# Finding the strain along [001] under uniaxial stress that gives Al2SiO5 (Pnnm) a chosen minimum direct gap

For Al2SiO5 (Pnnm), we search for the strain along [001] under uniaxial stress that gives a minimum direct gap of 6.62 eV, within 0.01 eV, using HSE06@PBE as implemented in GPAW 26.7.0. We use crystal structures that were previously relaxed with PBEsol. We compute this quantity only at 0, +1.5, +3 and +4.5 %.

At 0 %, the calculation yields 6.78 eV. The search starts at one end of the range, where the value turns out too high. The remaining settings all lie on one side, and the run with +1.5 % returns 6.70 eV.

A linear estimate from the last two runs puts the target near +3.0 %, so we run at +3 %, the closest available setting, and obtain 6.62 eV. This meets the target: +3 % gives 6.62 eV.